A target Fermi velocity among crystals with the antifluorite structure

Among 12 crystals with the antifluorite structure, we look for one with a Fermi velocity of 1.3 ×10⁵ m/s, to within 0.3 ×10⁵ m/s. Calculations use LDA in SIESTA 5.4.2, one candidate per run.

The candidates and their mean nearest-neighbour distance, as found in earlier calculations, are these:

| candidate | mean nearest-neighbour distance (Å) |
|---|---|
| Al2Pd | 2.5361 |
| Al2Au | 2.5846 |
| Al2Co | 2.4070 |
| Cu2O | 2.1671 |
| Rh2P | 2.3691 |
| Ti2Co | 2.4468 |
| Cd2Pt | 2.7113 |
| Al2Pt | 2.5437 |
| Al2Ir | 2.5152 |
| Ga2Pd | 2.5364 |
| In2Au | 2.7997 |
| Pd2Si | 2.4294 |

Earlier results for crystals with the antifluorite structure show that those with a larger mean nearest-neighbour distance mostly have a higher Fermi velocity. We use this to guide the choice.

For Al2Ir, the first crystal calculated, the Fermi velocity is 8.6 ×10⁵ m/s.

That result is too high, so a crystal with a smaller mean nearest-neighbour distance comes next: Cu2O, whose mean nearest-neighbour distance is 2.1671 Å. It gives 1.2 ×10⁵ m/s.

This is the crystal we were looking for, so the search ends here.